Control of the volume per atom of Zn3HgTe2Se2 (P3m1) by biaxial strain in the (0001) plane

The question was at which biaxial strain in the (0001) plane the volume per atom of Zn3HgTe2Se2 (P3m1) comes to 28.26 Å³, within 0.10 Å³. We answered it with PBE calculations in VASP. The calculations are limited to -3, -1.5, 0, +1.5 and +3 %.

The initial run at −3 % resulted in 27.10 Å³. So far the result is too low. It is known that stretching a crystal usually gives it more volume. The search therefore moves to −1.5 %. There the value is 27.68 Å³. A linear estimate from the last two runs places the target near 0.0 %. We used the nearest available setting, 0 %, and obtained 28.26 Å³. This lies within the tolerance of the target value. No further runs are needed.

The table below lists all runs described above in the order in which they were performed.

```
strain (%)  volume per atom (Å³)
−3                         27.10
−1.5                       27.68
0                          28.26
```